# Screening crystals that contain tungsten for a wanted mean nearest-neighbour distance

Here there are 15 crystals that contain tungsten, and the goal is the one whose mean nearest-neighbour distance comes to 2.5570 Å, within 0.0300 Å. Each candidate is calculated separately with PET-MAD-S 1.6, using UPET 0.3.1.

For every candidate the mean atomic mass is already known, and here it is:

```json
[
  {"candidate": "Ta2WC3", "structure": "C2/m", "mean atomic mass (u)": 96.96},
  {"candidate": "TaWN", "structure": "P3m1", "mean atomic mass (u)": 126.27},
  {"candidate": "W2MoSi6", "structure": "C222", "mean atomic mass (u)": 70.24},
  {"candidate": "HfWC", "structure": "P3m1", "mean atomic mass (u)": 124.78},
  {"candidate": "W2Si3Ge", "structure": "Cm", "mean atomic mass (u)": 87.43},
  {"candidate": "AlGaWO6", "structure": "P-42_1m", "mean atomic mass (u)": 41.84},
  {"candidate": "Nb2WMo2", "structure": "C2/m", "mean atomic mass (u)": 112.31},
  {"candidate": "WSnO5", "structure": "I4mm", "mean atomic mass (u)": 54.65},
  {"candidate": "Ti6WMoC2N2", "structure": "C2", "mean atomic mass (u)": 51.59},
  {"candidate": "CrW2MoO12", "structure": "Pmm2", "mean atomic mass (u)": 44.23},
  {"candidate": "Li3WF6", "structure": "Fm-3m", "mean atomic mass (u)": 31.86},
  {"candidate": "Ti5WC3", "structure": "Cm", "mean atomic mass (u)": 51.02},
  {"candidate": "WSiGe", "structure": "C2/m", "mean atomic mass (u)": 94.85},
  {"candidate": "PtWGe2", "structure": "Heusler", "mean atomic mass (u)": 131.05},
  {"candidate": "WMoTeO9", "structure": "P3m1", "mean atomic mass (u)": 45.95}
]
```

Earlier results for crystals that contain tungsten show that a higher mean atomic mass mostly goes with a larger mean nearest-neighbour distance, and we use that to pick the next candidate.

Beginning with W2Si3Ge, we get a mean nearest-neighbour distance of 2.5981 Å. We're above the target, so we pick W2MoSi6, whose mean atomic mass of 70.24 u is lower. That gives 2.5577 Å. W2MoSi6 comes out at 2.5577 Å, which meets the target, and the search ends after two runs.